One candidate at a time, PBE calculations in ABINIT give the elastic constant C11 of 10 elemental crystals, until one reaches 171 GPa within 20 GPa. The candidates and their mean nearest-neighbour distances, as found in earlier calculations, are these:

| candidate | structure | mean nearest-neighbour distance (Å) |
|---|---|---|
| Ge | Pm-3m | 2.711 |
| As | Pm-3m | 2.731 |
| Ag | bcc | 2.860 |
| Tl | bcc | 3.439 |
| Ir | fcc | 2.736 |
| Si | diamond | 2.368 |
| Pt | fcc | 2.811 |
| K | bcc | 4.578 |
| W | bcc | 2.757 |
| Al | hcp | 2.839 |

Within elemental crystals, earlier results link a larger mean nearest-neighbour distance to a lower elastic constant C11 in most cases. This points the search to the next candidate. The first candidate is Tl, with an elastic constant C11 of 30 GPa. Since the value falls short of the target, Ag follows, with a smaller mean nearest-neighbour distance of 2.860 Å. It yields 82 GPa. To raise the result, we choose Ge, whose mean nearest-neighbour distance of 2.711 Å is smaller. The calculation gives 146 GPa. Too low. The next candidate should have a smaller mean nearest-neighbour distance, so we take Si (2.368 Å). Its result is 152 GPa. The search stops here, since this crystal meets the requirement. It took four runs.